At what biaxial strain in the (001) plane does Al4As3P (Pmm2) reach a mean nearest-neighbour distance of 2.395 Å, to within 0.001 Å? To find out, we run PBEsol+D3(BJ) calculations in Quantum ESPRESSO at several settings. The set of settings that can be run is fixed to 0, +1, +2 and +3 %.

We start at +2 % and get 2.410 Å. We know that stretching a crystal usually moves its atoms apart. With the current value too high, the workflow steps to +1 % and obtains 2.403 Å. A straight line through the last two runs reaches the target at about -0.1 %. The nearest available setting is 0 %, which gives 2.395 Å. The result falls within the tolerance, which completes the search.